Screening crystals that contain copper for a target formation energy

This search covers 12 crystals that contain copper. The target formation energy is -1.72 eV/atom, within 0.06 eV/atom. Candidates are calculated one after the other with PBE in GPAW. The table gives the known mean atomic mass of each candidate.

| candidate | structure | mean atomic mass (u) |
|---|---|---|
| AlCuIr | Fmmm | 94.2 |
| InCuTe2 | P3m1 | 108.4 |
| SrCuO2 | Cmcm | 45.8 |
| SrAl2Cu2O6 | I4/mcm | 33.2 |
| NiCu | P-3m1 | 61.1 |
| Al5Cu4Ag | C2/m | 49.7 |
| Al8CoCu2Pt | C222 | 49.7 |
| Mn2InCuTe4 | I-42m | 99.8 |
| Al7Cu3Ir2Ru2 | P4mm | 69.0 |
| MnAl2Cu | P4/mmm | 43.1 |
| Al3NiCuRu3 | Amm2 | 63.3 |
| GaCuS2 | R3m | 49.3 |

For crystals that contain copper, earlier results link mean atomic mass and formation energy. A higher mean atomic mass mostly comes with a higher formation energy. The choice below follows this.

The search starts with Al7Cu3Ir2Ru2. Result: -0.56 eV/atom. This is too high. The next choice is SrAl2Cu2O6, whose mean atomic mass is lower, at 33.2 u. It gives -1.71 eV/atom. The result is within the tolerance. This crystal is the answer. The search took two runs.